Candidates are 11 crystals that contain bromine. Want volume per atom at 38.7 Å³, within 0.6 Å³. PET-OMAD-S in UPET 0.3.1, one at a time.

Candidates and their mean atomic mass, known in advance:

| candidate | structure | mean atomic mass (u) |
|---|---|---|
| Zn2Hg2P2BrCl | P3m1 | 89 |
| Cs2SnPbBr5Cl | Amm2 | 103 |
| K4H3Br | Pm-3m | 30 |
| CsKPb2Br6 | P4/mmm | 107 |
| K4BrCl3 | Pm-3m | 43 |
| CsCaIBr2 | P4/mmm | 92 |
| LiCuBr2 | Pmn2_1 | 58 |
| CaCdAsBr | P-6m2 | 77 |
| Cu2BrN | P-4m2 | 55 |
| K4Br3Cl | Pm-3m | 54 |
| KHgBr3 | cubic perovskite | 96 |

For crystals that contain bromine, a higher mean atomic mass mostly goes with a larger volume per atom. That is from earlier results. We use it to pick the next candidate. Run 1 is CsKPb2Br6. Its volume per atom comes out at 40.3 Å³. Over target, so lower mean atomic mass next. Candidate KHgBr3, mean atomic mass 96 u. Result: 33.2 Å³. Linear estimate: mean atomic mass near 105 u. Nearest remaining candidate is Cs2SnPbBr5Cl, at 103 u. Got 38.5 Å³. This is the crystal we were looking for. The search ends.